This entry records a search among 12 crystals with the wurtzite structure for one with a lattice parameter c of 6.2948 Å, to within 0.0800 Å. Candidates are calculated one after another using vdW-DF-cx in VASP 6.6.1. As a guide, the mean atomic mass of each candidate is tabulated below.

| candidate | mean atomic mass (u) |
|---|---|
| SiGe | 50.36 |
| MgTe | 75.95 |
| AlAs | 50.95 |
| HfN | 96.25 |
| AlP | 28.98 |
| AlN | 20.49 |
| AlSb | 74.37 |
| SiSn | 73.40 |
| ZnS | 48.72 |
| ZnO | 40.69 |
| MgSe | 51.64 |
| InN | 64.41 |

Previous results for crystals with the wurtzite structure point to a common tendency, namely that a higher mean atomic mass mostly accompanies a larger lattice parameter c. This informs the choice.

The search began with MgSe. Its lattice parameter c came out as 6.8144 Å.

The value lies above the target. The next calculation was for ZnO, which has a lower mean atomic mass (40.69 u), and the result was 5.2438 Å.

The straight line through the two latest results met the target at a mean atomic mass of about 48.02 u, and ZnS, at 48.72 u, was the nearest candidate left. It gave 6.2420 Å.

This identifies the crystal in question, and no further candidates were examined.